Which biaxial strain in the (001) plane gives Ti3Al2Ni3 (Pm) a density of 5.63 g/cm³, to within 0.01 g/cm³? This is determined by calculations with MEAM in LAMMPS 22 Jul 2025. Only the settings -1, 0, +1 and +2 % are available for runs.

Run 1, at 0 %: 5.61 g/cm³. The search moves to −1 %, because the value is too low and stretching a crystal usually lowers its density. At −1 % the result is 5.67 g/cm³. The target, 5.63 g/cm³, lies between the results for −1 % and 0 %, which are adjacent settings. Both miss the tolerance. Closest: 0 % (5.61 g/cm³). A straight line between the two points gives about −0.3 %.